At which biaxial strain in the (0001) plane does the volume per atom of MgHgSe2 (R3m) reach 27.890 Å³, within 0.040 Å³? This was determined by vdW-DF-C09 calculations in SIESTA. Results can be obtained at -1.6, -0.8, 0, +0.8 and +1.6 %, but not at intermediate or further settings.

Starting at -1.6 %, the calculation returns 27.528 Å³. The result up to this point is too low. Given that stretching a crystal usually gives it more volume, the setting -0.8 % is taken next, and it gives 27.722 Å³. According to a straight line through the last two values, the target should be met at roughly -0.11 %. The run at 0 %, the nearest setting available, gives 27.916 Å³. As this lies within the tolerance around the target value, 27.890 Å³, the search stops here after three runs.